**Matching a required band gap across crystals of space group P1**

The aim was to find, among 9 crystals of space group P1, a crystal whose band gap equals 1.141 eV to within 0.100 eV. Each candidate was calculated in turn using revTPSS in VASP 6.6.1. Structural relaxation had been performed separately, using PBEsol, before the properties were calculated. The candidates and their known mean atomic masses are listed in the table below.

```
candidate      mean atomic mass (u)
Na6AsPSe4S4                    43.0
Si4Ge6SnPb                     72.8
Zr3HfO8                        48.3
ZrHf3O8                        62.9
La3Y3TaNbSe14                  93.8
CrWMo2O12                      38.7
La3Y3TaNbS14                   63.9
AlGaInAs3                      72.7
La3Y3TaNbO14                   53.7
```

In previous work on crystals of space group P1, crystals with a higher mean atomic mass were found for the most part to have a smaller band gap. This observation informed the order in which candidates were examined.

The search started with ZrHf3O8, yielding 4.220 eV. The result lies above the target. The next candidate, La3Y3TaNbSe14, has a higher mean atomic mass (93.8 u) and gave 0.704 eV. Since the value was too low, Si4Ge6SnPb was calculated next, its mean atomic mass of 72.8 u being lower. The result was 0.000 eV. Si4Ge6SnPb did not follow the expected trend and moved the result away from the target. Since the mean atomic mass evidently does not account for everything, further candidates were calculated. With the result below the target, the search moved to La3Y3TaNbS14, whose mean atomic mass is lower at 63.9 u, and obtained 1.049 eV. This crystal thus satisfies the target of 1.141 eV and concludes the search.